**Finding the pressure that gives AlN (wurtzite) its wanted band gap**

The task: find the pressure that gives AlN (wurtzite) a band gap of 6.0 eV, within 0.1 eV. We use HSE06 in Quantum ESPRESSO. The crystal structures come from an earlier relaxation with PBEsol. Only the settings 0, 2.5, 5 and 10 GPa are available for a run, and the search stays within them.

We start at 5 GPa and obtain 5.8 eV.

The result lies below the target, and one run leaves the direction open. We therefore calculate at 0 GPa and find 5.6 eV.

The last two runs, joined by a straight line, point to about 10.0 GPa. At 10 GPa, the nearest available setting, we find 6.0 eV.

With this value inside the tolerance, no further run is needed.

The table below lists every run described above, in the order in which we make them.

```
pressure (GPa),band gap (eV)
5,5.8
0,5.6
10,6.0
```